**Finding a crystal with a chosen density of states near the Fermi level among crystals that contain rhenium**

Our question: which of 13 crystals that contain rhenium has a density of states near the Fermi level of 0.60 states/eV per atom, within 0.02 states/eV per atom? We calculate the density of states near the Fermi level for one candidate at a time, with LDA in VASP 6.6.1. From earlier calculations, we have the following values of mean nearest-neighbour distance.

```
candidate	structure	mean nearest-neighbour distance (Å)
ReMoC2S2	P2/m	2.1303
NbRe2	I4/mmm	2.7149
Re2Se3S	P3m1	2.4701
ReWSeS3	P3m1	2.4055
TiRe	Cmmm	2.6074
Ba2HfReO6	P4/mmm	2.1859
ReWSe2S2	P-6m2	2.4435
NbReSe3S	P3m1	2.4966
Re2SeS3	Cm	2.3953
CsRe2P2	I4/mmm	2.6349
Re2TeS3	P3m1	2.4309
VRe	CsCl type	2.5899
ReMoP2Cl2	P-6m2	2.4812
```

For crystals that contain rhenium, past results show a trend. When the mean nearest-neighbour distance is larger, the density of states near the Fermi level is mostly higher as well. We let this guide the search.

We begin with TiRe. Its calculated density of states near the Fermi level is 0.94 states/eV per atom. Above the target, so the next candidate should have a smaller mean nearest-neighbour distance. Re2SeS3, at 2.3953 Å, gives 0.26 states/eV per atom. Draw a straight line through the last two results. It puts the target at a mean nearest-neighbour distance of about 2.5014 Å. Of the candidates left, NbReSe3S comes nearest, at 2.4966 Å. It gives 0.75 states/eV per atom. A linear estimate from the last two results points to a mean nearest-neighbour distance near 2.4656 Å. The closest remaining candidate is Re2Se3S, with 2.4701 Å. Its result is 0.68 states/eV per atom. Too high, so the next pick has a smaller mean nearest-neighbour distance. That is Re2TeS3, at 2.4309 Å, and it comes out at 0.81 states/eV per atom. Against expectation, Re2TeS3 moved us away from the target. The mean nearest-neighbour distance does not settle everything. We continue the search. Since the value exceeds the target, the next candidate should have a smaller mean nearest-neighbour distance. This is ReWSeS3, at 2.4055 Å, which yields 0.59 states/eV per atom. We have found the crystal we were looking for. The search is over.